Here the question is at what biaxial strain in the (001) plane the volume per atom of InP (zinc blende) comes to 25.113 Å³ within 0.040 Å³, and it is answered by PBE+D4 calculations run in VASP. Runs are restricted to -2, -1, 0, +1 and +2 %.

The first run, at 0 %, gives 25.554 Å³.
Because stretching a crystal usually gives it more volume, a result that is too high points to -1 % as the next setting. That run gives 25.327 Å³.
Next, -2 % is chosen as the available setting nearest to -1.9 %, where a straight line through the last two results meets the target. It gives 25.089 Å³.
This lies within the tolerance, so the search ends here.